**Maximum zone-centre phonon frequency without LO shift across crystals that contain bismuth: progress toward a match**

Which of 10 crystals that contain bismuth has a maximum zone-centre phonon frequency without LO shift of 551 cm⁻¹, within 20 cm⁻¹? To answer this, we calculated the maximum zone-centre phonon frequency without LO shift of the candidates one at a time, with PBEsol in the unnamed plane-wave code.

Earlier calculations have already given the mean nearest-neighbour distance for every candidate, and these values are collected in the following table.

```
candidate  structure  mean nearest-neighbour distance (Å)
Gd4BiSbC4     P4/mmm                               2.5687
NaHf2BiO6         R3                               2.1081
MgGeBiN         P3m1                               2.1505
Tl3BiSe3         R3m                               2.8662
InBiS2         P-6m2                               2.7050
Cu2AgBi        F-43m                               2.8211
Ba3Bi2O6      I4/mmm                               2.3056
YBiO4           C2/c                               2.0994
KBiO2           R-3m                               2.5100
InBi2N3        P-3m1                               2.4459
```

Within crystals that contain bismuth, earlier results show the mean nearest-neighbour distance and the maximum zone-centre phonon frequency without LO shift moving in opposite directions for the most part, with a larger mean nearest-neighbour distance mostly meaning a lower maximum zone-centre phonon frequency without LO shift, and this informed the order of the search. A first calculation, for Tl3BiSe3, yielded a maximum zone-centre phonon frequency without LO shift of 164 cm⁻¹. The result was too low. We therefore chose a candidate with a smaller mean nearest-neighbour distance, InBi2N3 with 2.4459 Å, and obtained 426 cm⁻¹. Following a straight line through the previous two results, we looked for a mean nearest-neighbour distance near 2.2454 Å. The best match left was Ba3Bi2O6, with 2.3056 Å, and it gave 559 cm⁻¹. With this result the sought crystal had been found, and no further candidates were examined.